For TiWSe3S (P3m1), we look for the biaxial strain in the (0001) plane that brings the density to 7.037 g/cm³, within 0.020 g/cm³. The runs are done with LDA in SIESTA. Runs can only be done at 0, +1, +2 and +3 %. Nothing in between is available.

Starting at 0 %, the calculation returns 7.139 g/cm³. So far the result is too high. It is known that stretching a crystal usually lowers its density. This points to +2 % as the next setting, and it gives 6.924 g/cm³. From a linear estimate through the last two points, the target lies near +0.9 %. The closest available setting, +1 %, yields 7.032 g/cm³. That is close enough to the target of 7.037 g/cm³, so the search stops here after three runs.

For reference, the runs are collected here in the order in which they were carried out.

| strain (%) | density (g/cm³) |
|---|---|
| 0 | 7.139 |
| 2 | 6.924 |
| 1 | 7.032 |